The question is at which biaxial strain in the (0001) plane the density of Rh2O3 (R-3c) reaches 7.819 g/cm³, within 0.007 g/cm³. Calculations with PBE in the unnamed plane-wave code answer it. Only the settings -0.8, 0, +0.8 and +1.6 % are available for runs.

Run one is at 0 %. It gives 7.774 g/cm³.

It is known that stretching a crystal usually lowers its density. The value reached so far is too low. The next run therefore uses -0.8 %. Its result is 7.822 g/cm³.

The result matches the target of 7.819 g/cm³ within the tolerance. The search stops after two runs.

By interpolation, the value of 7.819 g/cm³ lies at about -0.750 %.